Searching crystals that contain selenium for a target band gap

The task is to find which of 9 crystals that contain selenium has a band gap of 2.036 eV, within 0.040 eV. The band gap is calculated for one candidate at a time, with HSE06@PBE in GPAW 26.7.0. The structures used here come from an earlier relaxation with PBE.

The table below gives the known mean atomic mass of each candidate.

```
candidate,structure,mean atomic mass (u)
Pb4TeSe3,Pm-3m,149.2
Zn5Te2SeS2,C222_1,72.5
TeSeO6,P2_1/c,37.8
Ga6Se7,P2_1/m,74.7
ZnPb2SeS2,P3m1,103.8
Mg2Hg4SeS5,P3m1,90.9
LuYSe2F2,R-3m,76.6
Zn4CdSe4S,Imm2,72.2
BaSeS,Cc,82.8
```

Among crystals that contain selenium, a higher mean atomic mass mostly goes with a smaller band gap. Earlier results show this. The choice of candidate follows from it. Ga6Se7 is calculated first. Its band gap is 1.190 eV. This lies below the target. The search moves to a lower mean atomic mass. The candidate is TeSeO6 (37.8 u), and it gives 1.998 eV. This is the crystal sought. The search is complete.